Here we search for one setting. What biaxial strain in the (100) plane brings the mean nearest-neighbour distance of Sr2RuSnO6 (I4/m) to 2.1496 Å? We accept any result within 0.0010 Å. The runs use MACE with MACE-MPA-0. We can only run the calculation at a fixed set of settings. These are -1.6, -0.8, 0, +0.8 and +1.6 %.

Our starting point is 0 %. There the value is 2.1448 Å.

Physics tells us that stretching a crystal usually moves its atoms apart. The value is too low, so we step to +1.6 %. The result is 2.1542 Å.

From a straight line through the last two results, we expect the target near +0.82 %. The nearest setting on offer is +0.8 %. There we get 2.1494 Å.

The result lies within the tolerance. The search is over after three runs.